**Finding the biaxial strain in the (001) plane that gives BaYFeCuO5 (P4mm) a prescribed volume per atom**

The volume per atom of BaYFeCuO5 (P4mm) is to be brought to 12.36 Å³, with a tolerance of 0.02 Å³, by varying the biaxial strain in the (001) plane. All values are obtained from PBEsol calculations in VASP. Only a limited set of settings is available for the calculations, namely -2.4, -1.2, 0, +1.2 and +2.4 %.

A starting value of 12.60 Å³ is obtained at +1.2 %.

It is known that stretching a crystal usually gives it more volume. With the current value too high, the setting is therefore moved to −1.2 %, and 12.35 Å³ is obtained.

This is within the tolerance, and the search is ended.

If the results are interpolated, exactly 12.36 Å³ is expected at about −1.10 %.